Task: find the biaxial strain in the (0001) plane at which the density of VWS4 (P-6m2) reaches 5.98 g/cm³, within 0.01 g/cm³. Calculations with PBE+D3(BJ) in the unnamed plane-wave code answer this. The available settings are limited to -1, -0.5, 0, +0.5 and +1 %. No other values can be run.

A first calculation at 0 % yields 5.93 g/cm³.

The value is too low. Since stretching a crystal usually lowers its density, the next run uses −1 %, which gives 6.02 g/cm³.

A straight-line estimate gives about −0.56 %. The nearest setting, −0.5 %, yields 5.97 g/cm³.

With this result inside the tolerance, the search ends. It took three runs.